To identify which of 9 crystals that contain hafnium reaches a density of 13.33 g/cm³ within 0.40 g/cm³, the density is calculated candidate by candidate with r2SCAN as implemented in VASP. Known values of the mean atomic mass for the candidates are collected in the following table.

| candidate | structure | mean atomic mass (u) |
|---|---|---|
| HfSi2 | Fddd | 78.22 |
| HfWO5 | Pmn2_1 | 63.19 |
| ZrHf5C6 | C2/m | 87.98 |
| HfTiV2O8 | P1 | 38.02 |
| HfW | CsCl type | 181.17 |
| HfSi2CO8 | P3 | 31.22 |
| HfIn2Cu2SnO8 | Imm2 | 55.85 |
| HfTa3 | P-6m2 | 180.33 |
| Hf2Ti5N7 | C2/m | 49.60 |

In earlier results for crystals that contain hafnium, crystals with a higher mean atomic mass were mostly found to have a higher density, and this was taken into account in choosing the next candidate.

A value of 8.09 g/cm³ is found for the first candidate, Hf2Ti5N7. The value is too low, and ZrHf5C6, having a higher mean atomic mass of 87.98 u, is therefore examined. It gives 11.65 g/cm³. To raise the result, a crystal with a higher mean atomic mass is selected: HfTa3 (180.33 u). Its calculation yields 15.55 g/cm³. No further crystal was identified. From the results obtained so far and the rule used to guide the search, the desired crystal is expected to have a mean atomic mass between 87.98 u and 180.33 u, yet none of the remaining candidates falls in this interval. The closest value was found for ZrHf5C6, at 11.65 g/cm³.